We look for a crystal with a defect formation energy of 5.697 eV, allowing 0.200 eV, among 10 point defects in crystals that contain yttrium. One candidate at a time is calculated with SevenNet-0 in SevenNet. Previous calculations provide the outward shift of the neighbours of each candidate. They are listed in the table below.

```
candidate  crystal structure                                                                             defect  mean outward shift of neighbours (Å)
Y2PF3                   Cmmm                                          F vacancy (site 1 of 2), cell of 23 atoms                                  0.13
YSc3O6                    R3                                                        Y vacancy, cell of 39 atoms                                  0.26
YScN2                   C2/m                                 N vacancy (next to 3 Sc and 3 Y), cell of 23 atoms                                  0.11
LaYO3                   P3m1                                          O vacancy (site 8 of 9), cell of 44 atoms                                  0.20
LaYTe6                     –                        Te vacancy (next to 2 La and 4 Te), sheet, cell of 31 atoms                                  0.01
Y2Sc3AlN6               P3m1                                          Y vacancy (site 2 of 2), cell of 35 atoms                                  0.14
YB2C2                 P4/mbm                                                        Y vacancy, cell of 39 atoms                                  0.02
YSc2Al2N5                R3m                                         Sc vacancy (site 2 of 2), cell of 39 atoms                                  0.13
Y2O3                   P-3m1  O vacancy (4-fold site), +1% biaxial strain in the (0001) plane, cell of 29 atoms                                  0.07
LaYNb2O8                  C2                                          O vacancy (site 3 of 4), cell of 23 atoms                                  0.18
```

Earlier data on point defects in crystals that contain yttrium show a tendency that helps here. Those with a larger outward shift of the neighbours mostly also have a higher defect formation energy, and the next candidate is chosen accordingly. For the Y vacancy in Y2Sc3AlN6, the first candidate, the calculated defect formation energy is 6.441 eV. The value is too high. A smaller outward shift of the neighbours should help, so the F vacancy in Y2PF3 (0.13 Å) is next. Its result is 5.564 eV. That is within the tolerance of the target, and this crystal is the one we wanted.